This section looks for the biaxial strain in the (0001) plane at which ZrTiN2 (P-6m2) has a mean nearest-neighbour distance of 2.1623 Å. A deviation of 0.0020 Å is allowed. The calculations use PET-OMAD-S in UPET 0.3.1. We were limited to runs at -1.5, -0.75, 0, +0.75 and +1.5 %.

The first calculation is at 0 %. The result is 2.1725 Å. So far the result is too high. Since stretching a crystal usually moves its atoms apart, the next setting should be -1.5 %. The run with -1.5 % gives 2.1553 Å. Following a straight line through the last two points, the target lies near -0.89 %. The next run is therefore at -0.75 %. It gives 2.1636 Å. The target of 2.1623 Å is met within the tolerance. The search took three runs.